This search looks for the share of Fe replaced by Ni at which the mean nearest-neighbour distance of FeO (rock salt) comes to 2.20 Å, within 0.01 Å. Each run uses PET-OMat-S in UPET 0.3.1. Only the values 0, 25, 50, 75 and 100 % can be sampled in the calculations.

A first run at 25 % yields 2.18 Å. The value is too low. With one run, the direction is not yet known. A second run at 50 % gives 2.15 Å. The last two runs, joined by a straight line, point to about 8 %. At 0 %, the nearest available setting, the result is 2.20 Å. This value is close enough to the target. The search is complete after three runs.